From a set of 11 crystals that contain selenium, a crystal with a minimum direct gap of 1.54 eV, within 0.07 eV, is to be found. For this, B3LYP calculations in PySCF are carried out on one candidate after another. The crystal structures had been relaxed with PBEsol beforehand.

The mean atomic mass is already known for each candidate and is listed in the following table.

| candidate | structure | mean atomic mass (u) |
|---|---|---|
| ZnCdSe2 | P3m1 | 83.9 |
| PbSe | rock salt | 143.1 |
| K3BaSe2Cl | P4/mmm | 64.0 |
| CdHg2Se3 | Imm2 | 125.1 |
| CdHgSeS | P3m1 | 106.0 |
| HgCdSe2 | P-4m2 | 117.7 |
| ZnSe | zinc blende | 72.2 |
| Zn4SeS3 | Pm | 54.6 |
| K3BaSe2I | P4/mmm | 77.1 |
| Cd2TeSe | P3m1 | 107.8 |
| Cd3HgSe2S2 | Pmm2 | 95.0 |

Among crystals that contain selenium, earlier results indicate that a higher mean atomic mass mostly goes with a smaller minimum direct gap. The search uses this as a guide. The first candidate is K3BaSe2Cl, with a calculated minimum direct gap of 2.11 eV. The result lies above the target. Moving to a higher mean atomic mass, the next candidate is ZnCdSe2 (83.9 u), which gives 1.93 eV. On a linear estimate from the last two results, the target corresponds to a mean atomic mass of about 127.0 u. The nearest remaining candidate is CdHg2Se3, with 125.1 u. It gives 0.35 eV. From the last two results, a straight line gives a mean atomic mass of about 94.1 u as the estimate for the target. The candidate closest to it among those remaining is Cd3HgSe2S2 (95.0 u), for which the calculation gives 1.53 eV. With this result inside the tolerance, the search identifies this crystal as the one sought.